Finding the biaxial strain in the (0001) plane at which Bi8Te9 (R-3m) reaches a set strain normal to the plane

For Bi8Te9 (R-3m) I look for the biaxial strain in the (0001) plane that brings the strain normal to the plane to 2.6 %, give or take 0.2 %, using r2SCAN+D3(BJ) in the unnamed code. The settings available to me are -2, -1, +1 and +2 %, and no others.

Run 1, at +2 %, gives −2.4 %. A crystal that is stretched in a plane usually gets thinner across it. With the current value too low, that points me to −1 %, and the run there gives 1.2 %.

The linear estimate from the last two runs is about −2.2 %. Nearest setting available: −2 %. Result: 2.5 %. That is within the tolerance, so I stop here after three runs.